## Searching crystals of three elements for a crystal with a given band gap

This report follows a search among 12 crystals of three elements. The target is a band gap of 2.38 eV within 0.20 eV, and we calculate each candidate with r2SCAN in GPAW 26.7.0. Before these calculations, PBE relaxes all crystal structures.

For every candidate, the mean atomic mass is known in advance. The table lists it.

| candidate | structure | mean atomic mass (u) |
|---|---|---|
| GaAlP2 | R3m | 40 |
| Al2CuRh | P4/mmm | 55 |
| ScGaN2 | P3m1 | 36 |
| Al5Sb2P3 | C2 | 47 |
| ZrHfO4 | I-4m2 | 56 |
| Zn2SeS | R-3m | 60 |
| SiGeO4 | C222_1 | 27 |
| Na6BiP | P-6m2 | 47 |
| In3Sb2As | Imm2 | 110 |
| LuTaO4 | P-4m2 | 70 |
| Li2VTe2 | P-4m2 | 64 |
| Al2SeS | Pmn2_1 | 41 |

Earlier results for crystals of three elements show that those with a higher mean atomic mass mostly have a smaller band gap, and this guides the choice.

First we calculate Li2VTe2 and obtain 0.00 eV. The last value lies below the target, so the next candidate needs a lower mean atomic mass. We choose ScGaN2 (36 u), which gives 2.50 eV. This is the crystal in question, and the search ends after two runs.